**Choice of strain along [0001] under uniaxial stress for a set maximum zone-centre phonon frequency without LO shift of ScN (P6_3/mmc)**

Which strain along [0001] under uniaxial stress gives ScN (P6_3/mmc) a maximum zone-centre phonon frequency without LO shift of 513 cm⁻¹? The tolerance is 2 cm⁻¹. Runs with PBEsol in Quantum ESPRESSO settle this. Runs are available only at the following settings: -3, -2, -1 and 0 %.

Starting at 0 % gives a value of 503 cm⁻¹. The opening run used the extreme setting at one end. Its value lay below the target. The remaining candidates all lie on one side of it. Of these, -2 % comes next. It yields 527 cm⁻¹. A straight line through the last two runs reaches the target at about -0.8 %. The nearest available setting is -1 %. It gives 512 cm⁻¹. This value counts as a match for the target of 513 cm⁻¹. The search ends here.